We looked for a mean nearest-neighbour distance of 1.9330 Å, within 0.0200 Å, among 15 crystals that contain boron. One candidate at a time was calculated with r2SCAN+D3(BJ)-ATM in the unnamed code.

The candidates and their known mean atomic mass are listed below.

| candidate | mean atomic mass (u) |
|---|---|
| MoB (Cmcm) | 53 |
| Sc3Al3In5BN12 (P31m) | 40 |
| GaBPN (P3m1) | 31 |
| AlGaB10As2N10 (P1) | 21 |
| Al2InBAs4 (R3m) | 60 |
| B2AsN (P-4m2) | 28 |
| BSb (zinc blende) | 66 |
| Sc3Al3Ga2In3BN12 (P3) | 37 |
| VB2 (P6/mmm) | 24 |
| Ga2BSbAs2 (P3m1) | 70 |
| Sc3Al3Ga3In2BN12 (P3) | 35 |
| Al2InBP4 (R3m) | 38 |
| B6Sb5P (P31m) | 59 |
| NaMgBO3 (C2/c) | 18 |
| AlB2 (P6/mmm) | 16 |

Among crystals that contain boron, a higher mean atomic mass mostly goes with a larger mean nearest-neighbour distance, according to earlier results. We use this to guide the search.

1. MoB was calculated first and gave a mean nearest-neighbour distance of 2.0776 Å.
2. The value was too high. The next candidate, Sc3Al3In5BN12, has a lower mean atomic mass of 40 u, and it gave 1.9241 Å.

It is therefore the crystal that was looked for. The search required two runs.